Runs with mBEEF in VASP 6.6.1 are used to find the share of Ga replaced by Al at which GaAs (zinc blende) reaches a lattice parameter a of 5.6715 Å. A deviation of up to 0.0020 Å is accepted. Calculations are available only at 0, 25, 50, 75 and 100 %.

The search starts at 50 %. The result is 5.6557 Å. The value so far is below the target. The direction of change is not yet known. A second run at 25 % gives 5.6470 Å. The last two runs define a straight line. It meets the target at about 95 %. The next run is at 100 %, the nearest available setting, and gives 5.6728 Å. This value is close enough to the target. The search is complete.